Matching a target volume per atom in Ta5NbC6 (Pmmm) through the share of Ta replaced by Cr

To find the share of Ta replaced by Cr at which the volume per atom of Ta5NbC6 (Pmmm) comes to 10.43 Å³ (within 0.07 Å³), I ran PET-OMat-S calculations in UPET. The available runs are at 0, 40, 60, 80 and 100 %, and computing at any other setting was not possible.

Starting at 40 %, the result is 10.65 Å³. To see which way to go from a value that is too high, a second run at 60 % is needed. It gives 10.30 Å³. Since 40 % and 60 % are adjacent settings and their results straddle 10.43 Å³ without either landing within tolerance, there is nothing more to try. The nearest is 60 %, giving 10.30 Å³. Drawing a straight line between the two gives about 53 %.